**Determination of the biaxial strain in the (001) plane at which Ti2WMoCN (Imm2) attains a given mean nearest-neighbour distance**

The question to be answered is at which biaxial strain in the (001) plane the mean nearest-neighbour distance of Ti2WMoCN (Imm2) reaches 2.0419 Å, within 0.0005 Å. It is answered by calculations with PBE in VASP. Calculations can be carried out at the following settings only: 0, +0.5, +1 and +1.5 %.

First, the calculation is carried out at 0 %. The result is 2.0453 Å. A result that is too high was obtained at the extreme setting used first. Hence only the settings on the remaining side need be considered. With +1 %, the value 2.0380 Å is found. A straight line through the last two runs reaches the target at about +0.47 %. The nearest available setting is +0.5 %, which gives 2.0416 Å. This value is accepted, as it lies within the tolerance of the target.